Which pressure gives EuO (rock salt) a density of 8.64 g/cm³, within 0.01 g/cm³? This is found by calculation, with PBE in the unnamed code. Calculations are limited to -2, -1, 0, 0.3, 0.7, 1.5, 3, 5, 7.5 and 10 GPa.

At 0 GPa, the first calculation gives 8.60 g/cm³. So far the result is too low. It is known that pressure raises the density. The search therefore moves to 3 GPa, which gives 8.86 g/cm³. Drawing a straight line through the last two results puts the target near 0.46 GPa. At 0.3 GPa, the nearest available, the value is 8.63 g/cm³. This lies close enough to the target of 8.64 g/cm³, and the search stops after three runs.